**Data on CrCoBr4 (Cmmm): lattice parameter c versus pressure**

Calculations with PBEsol in Quantum ESPRESSO were used to determine at which pressure the lattice parameter c of CrCoBr4 (Cmmm) comes to 3.7281 Å, within 0.0040 Å. Runs are available at 0, 2, 4 and 6 GPa and at no other settings, which means the setting in question can only be one of these.

The first run, at 0 GPa, gives 3.7847 Å. It is known that pressure usually shortens the lattice parameters. With the current value too high, this pointed the search toward 2 GPa, and the run there gave 3.7565 Å. A linear estimate from the last two results places the target near 4.0 GPa. The closest setting available is 4 GPa, where the value is 3.7266 Å. This lies within the tolerance, so the search ends here after three runs.